**A search over thickness of a hydrogen-capped film with (10-11) faces for a target electron affinity in Si (P6_3/mmc)**

The question is at which thickness of a hydrogen-capped film with (10-11) faces the electron affinity of Si (P6_3/mmc) reaches 3.44 eV, within 0.03 eV. We answer it with HSE06 calculations in the unnamed plane-wave code. For this question, only the settings 4.4, 7.3, 10.3 and 13.2 Å are open to us in the runs.

We start at 4.4 Å and obtain 3.09 eV.
We started at the edge of the range of settings, and the value obtained there falls short of the target. This leaves only one side open. The second step therefore takes 10.3 Å, and the calculation returns 3.56 eV.
At 4.4 Å and 10.3 Å we are on opposite sides of the target, so 7.3 Å, which lies between them, comes next. It yields 3.46 eV.
The result is within the tolerance, which completes the search. In total we made three runs.